# Candidate search for a specified surface energy among films that contain cadmium

Calculations with Stillinger-Weber in LAMMPS 22 Jul 2025 were run on one candidate at a time to find which of 13 films that contain cadmium had a surface energy of 0.994 J/m², within 0.020 J/m².

The following values of mean nearest-neighbour distance, one per candidate, came from earlier calculations.

| candidate | crystal structure | film | mean nearest-neighbour distance (Å) |
|---|---|---|---|
| Cd5SeS4(11-20) | R3m | 8.5 Å | 2.53 |
| ZnCd2S3(100) | C2 | 18.0 Å | 2.42 |
| ZnCd2Se2S(010) | Cm | 8.4 Å | 2.46 |
| CdZnS2(11-20) | P3m1 | 9.8 Å | 2.40 |
| ZnCd2TeSe2(11-20) | P3m1 | 8.8 Å | 2.57 |
| Cd4HgS5(11-20) | R3m | 8.3 Å | 2.53 |
| ZnCd2Hg3Te3S3(010) | Cm | 6.5 Å | 2.53 |
| ZnCdHgSe3(11-20) | P3m1 | 10.5 Å | 2.54 |
| Cd2SeS(11-20) | P3m1 | 8.6 Å | 2.55 |
| CdHgS2(11-20) | R3m | 8.3 Å | 2.53 |
| Zn2CdSe3(11-20) | P3m1 | 8.1 Å | 2.48 |
| HgCdTe2(11-20) | R3m | 9.4 Å | 2.80 |
| ZnCdSeS(11-20) | R3m | 8.0 Å | 2.44 |

For films that contain cadmium, earlier results indicated that surface energy mostly fell as mean nearest-neighbour distance rose, with a larger mean nearest-neighbour distance giving a lower surface energy. Candidates were chosen accordingly.

Zn2CdSe3(11-20) was calculated first and gave 0.861 J/m². The result was below the target, so the next candidate had a smaller mean nearest-neighbour distance. This was CdZnS2(11-20) (2.40 Å), which gave 1.002 J/m². This crystal was accepted as the one sought, which ended the search.